Which of 12 crystals that contain gallium had a band gap of 1.44 eV, within 0.10 eV? The band gap was calculated for one candidate at a time with LDA in the unnamed code.

Previous calculations supplied the starting point, namely the volume per atom of each candidate, listed here.

\begin{tabular}{lrr}
\hline
candidate & structure & volume per atom (Å³) \\
\hline
GaInAs2 & R3m & 24.7 \\
GaIn15O24 & C2 & 12.5 \\
Ga3AlAs4 & P-43m & 22.1 \\
GaCo & CsCl type & 11.1 \\
GaAlN2 & P-4m2 & 10.6 \\
ScGa7N8 & Fmm2 & 11.0 \\
Ga2O3 & C2/m & 10.2 \\
GaAlN2 & Cm & 10.6 \\
GaAlAs2 & P-4m2 & 22.1 \\
GaAs & zinc blende & 22.0 \\
InGaZnO4 & R3m & 11.3 \\
Ga2O3 & Cmc2\_1 & 11.7 \\
\hline
\end{tabular}

The choice of candidates drew on a pattern seen earlier in crystals that contain gallium: where the volume per atom was larger, the band gap was mostly smaller. GaAlN2 (P-4m2) was calculated first. Its band gap came to 3.06 eV. Too high, and the search moved to a larger volume per atom, choosing GaAs (22.0 Å³), which gave 0.49 eV. With the result too low, the next pick was GaIn15O24, whose volume per atom was smaller at 12.5 Å³. It gave 1.17 eV. That was too low, so the next candidate had a smaller volume per atom: GaCo, with 11.1 Å³. It gave 0.00 eV. With GaCo, the result drifted away from the target, showing that the volume per atom was not the whole story. The search carried on. Since the value was below the target, ScGa7N8 was tried next, with a smaller volume per atom of 11.0 Å³. The result was 1.50 eV. This was the crystal in question, since its value lay within the tolerance of the target.